The task: find, among 10 crystals that contain lithium, a crystal whose maximum zone-centre phonon frequency without LO shift is 309 cm⁻¹, within 20 cm⁻¹. Each candidate gets its own PBE calculation in VASP.

The next table collects the volume per atom for each candidate, as found in earlier calculations.

```
candidate	structure	volume per atom (Å³)
SrLi2MgP2O8	P-3	11.0
LiCuBr2	P4/mmm	20.2
BaLi2	P6/mmm	37.6
LiMgN	half-Heusler	10.4
LiPSe2	Cm	20.8
Li8TiO6	R-3	8.4
LiRuN	P6_3mc	12.7
LiGaAsCl	I2_12_12_1	23.6
LiAlW2O8	P2	10.6
Li6CdCl8	Fm-3m	19.1
```

Earlier results on crystals that contain lithium point to a trend: where the volume per atom is larger, the maximum zone-centre phonon frequency without LO shift is mostly lower. This trend guides the choice.

1. For BaLi2, our first candidate, the maximum zone-centre phonon frequency without LO shift is 281 cm⁻¹.
2. Since the value lies below the target, we move to a smaller volume per atom and take LiGaAsCl, at 23.6 Å³. It yields 316 cm⁻¹.

This crystal meets the requirement, and we end the search.